For BN (wurtzite), the Debye temperature should come to 1934.41 K, within 3.00 K, and the task is to find the pressure that does this. Calculations are made with PBEsol in VASP. For reference, the settings that can be run are 0, 4, 8 and 16 GPa. Values in between cannot be computed directly.

I start at 0 GPa, which gives 1905.52 K. The value from the first run, taken at an end of the range, was too low. The settings left to try all lie on the same side of it. Of these, 4 GPa is next, with a result of 1919.64 K. Linearly, the last two runs point to about 8.2 GPa. The run at 8 GPa, as close as the settings allow, gives 1932.97 K. This meets the target of 1934.41 K within the tolerance, which ends the search.